Problem: which of 10 crystals of space group C2/c that contain oxygen has a band gap of 3.413 eV within 0.100 eV? The band gap is calculated one candidate at a time with PBEsol in GPAW. Values of mean atomic mass, already known for all candidates, are as follows.

```
candidate	mean atomic mass (u)
CaGe2O5	33.2
Cu2PbO2	73.3
RbNaTiO3	34.1
CaPb2O5	66.8
CeHfO4	63.8
InCuO	64.8
CaSi2O5	22.0
Sr2ScNbO6	40.9
CaSn2O5	44.7
KSbO2	48.2
```

The choice is guided by earlier results for crystals of space group C2/c that contain oxygen, in which a higher mean atomic mass was mostly accompanied by a smaller band gap.

InCuO is calculated first. Its band gap is 0.000 eV. Since the value lies below the target, CaGe2O5 is chosen for its lower mean atomic mass of 33.2 u. It yields 2.703 eV. A straight line through the last two results puts the target at a mean atomic mass of about 24.9 u. Of the crystals left, CaSi2O5 comes nearest, with 22.0 u, and gives 4.945 eV. The search ends without a result. From the results so far and the rule that guided the search, the wanted crystal should have a mean atomic mass between 22.0 u and 33.2 u. No untried candidate lies in this range. The closest result is that of CaGe2O5, 2.703 eV.